In this example we wanted to know at which pressure the lattice parameter a of Ti4AlCoN2 (P-6m2) reached 2.924 Å, within 0.001 Å. We answered this with PBEsol calculations in VASP. We restricted ourselves to 0, 1.5, 3 and 4.5 GPa, because no calculations could be carried out at any other setting.

The first run, at 0 GPa, gave 2.932 Å. We were too high at this stage. Since pressure usually shortens the lattice parameters, we moved to 3 GPa, on the side that should correct this. That run gave 2.917 Å. The last two runs defined a straight line, which met the target at about 1.6 GPa. We chose 1.5 GPa as the nearest setting, and it gave 2.924 Å. This was within the tolerance, so the search stopped here.

The following table summarizes each run described above, from the first to the last.

```
pressure (GPa),a (Å)
0,2.932
3,2.917
1.5,2.924
```